**Selecting one of the films that contain mercury by its ionisation energy**

Which of 11 films that contain mercury has an ionisation energy of 5.01 eV, within 0.03 eV? The ionisation energy is calculated for one candidate at a time with PBEsol in Quantum ESPRESSO 7.5. From earlier calculations, the candidates have the following mean nearest-neighbour distances:

| candidate | crystal structure | film | mean nearest-neighbour distance (Å) |
|---|---|---|---|
| Hg3Te2Se(11-20) | P3m1 | 9.1 Å | 2.69 |
| CdHgTeSe(11-20) | – | 9 Å, Se at the surface | 2.67 |
| CdHg2S3(11-20) | P3m1 | 8.3 Å | 2.47 |
| HgTe(10-10) | wurtzite | 4.0 Å | 2.76 |
| CdHgTeS(11-20) | P3m1 | 8.7 Å | 2.56 |
| HgS(10-10) | wurtzite | 14.4 Å | 2.50 |
| ZnHg4Se5(11-20) | R3m | 6.4 Å | 2.54 |
| Cd2Hg3Te3Se2(100) | Imm2 | 9.0 Å | 2.68 |
| Cd3HgTe4(010) | Cm | 9.2 Å | 2.77 |
| Hg5SeS4(100) | I-4m2 | 8.4 Å | 2.49 |
| ZnHgSe2(11-20) | P3m1 | 6.2 Å | 2.45 |

In earlier results on films that contain mercury, the ionisation energy was mostly lower for those with a larger mean nearest-neighbour distance. This trend guides the choice. The first calculation, for ZnHgSe2(11-20), gives an ionisation energy of 5.71 eV. Since the value exceeds the target, we pick HgTe(10-10), with a larger mean nearest-neighbour distance of 2.76 Å. Its result is 5.04 eV. This crystal is the one that was looked for, so the search ends after two runs.